# InS (Pnnm): setting the lattice parameter c by share of In replaced by Ga

Target: a lattice parameter c of 3.8586 Å for InS (Pnnm), within 0.0200 Å. The setting varied is share of In replaced by Ga, and each run uses PBEsol in VASP. Only the following settings can be calculated: 0, 25, 50, 75 and 100 %.

The first run, at 75 %, gives 3.7025 Å. As the value is too low and the direction is not yet known, the next run is at 100 %. It yields 3.6379 Å. A straight line through the last two runs reaches the target at about 15 %. The nearest available setting is 25 %, which gives 3.8611 Å. That is close enough to 3.8586 Å, and the search finishes here.

Table of runs, in order of execution:

```json
[
  {"share replaced (%)": 75, "c (Å)": 3.7025},
  {"share replaced (%)": 100, "c (Å)": 3.6379},
  {"share replaced (%)": 25, "c (Å)": 3.8611}
]
```